We determine the share of Au replaced by Ag at which the mean nearest-neighbour distance of MgAu (CsCl type) reaches 2.8389 Å to within 0.0020 Å, using PBEsol calculations performed with VASP. The available runs are restricted to settings of 0, 25, 50, 75 and 100 %.

An initial calculation at 25 % yields 2.8224 Å. This value is too low, and since a single run does not indicate the direction of change, a second run is made at 50 %. It gives 2.8283 Å. A linear estimate from the last two runs gives about 95 %. The nearest setting that can be used is 100 %, yielding 2.8428 Å. From a linear estimate through the last two points, the target is expected near 87 %. We therefore run at 75 %, the closest available setting, and obtain 2.8342 Å. With the target of 2.8389 Å falling between the results for 75 % and 100 %, and no further setting available between them, the search ends without a result inside the tolerance. The nearest value, 2.8428 Å, is obtained for 100 %. By linear interpolation, the target would correspond to approximately 89 %.